## Search of crystals that contain silicon for a wanted band gap

Which of these 14 crystals that contain silicon has a band gap of 5.9 eV, give or take 0.2 eV? One candidate at a time, SCAN calculations in GPAW answer that. All calculations start from structures already relaxed with r2SCAN.

The mean atomic mass is already known for every candidate, as listed below.

| candidate | structure | mean atomic mass (u) |
|---|---|---|
| Na2SrSiS4 | I-42m | 36.24 |
| W3Si4Ge2 | C2/m | 89.90 |
| HfTi5Si4 | P4/m | 53.02 |
| Si3CO8 | Fmm2 | 18.69 |
| Si3SnO8 | Fmm2 | 27.58 |
| Si2SnC | Pmm2 | 46.72 |
| SiC | zinc blende | 20.05 |
| TaAlSiGeO8 | I-4m2 | 36.39 |
| SiGeO4 | P1 | 27.45 |
| Ni3PdSi3Ge | Pm | 54.92 |
| Na2SrSiS4 | P-42c | 36.24 |
| Si5Sn | I-4m2 | 43.19 |
| TiNbSi2Ge2 | C2 | 57.03 |
| Ti2SiSnO8 | Imm2 | 30.88 |

Going by earlier results for crystals that contain silicon, those with a higher mean atomic mass mostly have a smaller band gap. This guides which one to try. I began with HfTi5Si4 and got a band gap of 0.0 eV. To bring the value up, Si3CO8 is next, as its mean atomic mass is lower (18.69 u). The result is 6.0 eV. With that, the search is over, since this crystal meets the target within tolerance.